**Pressure and the lattice parameter b of Ti2AlCu (Pmmm)**

The aim was to find the pressure that brings the lattice parameter b of Ti2AlCu (Pmmm) to 3.88 Å, within 0.01 Å. I calculated it with r2SCAN in VASP 6.6.1. I can only run the calculation at the following settings: 0, 4, 8, 12 and 16 GPa.

A first calculation at 0 GPa gives 3.94 Å. The current value is too high. From physics, pressure usually shortens the lattice parameters. The next setting is therefore 8 GPa, and there the value is 3.88 Å. This is within the tolerance, so I ended the search here.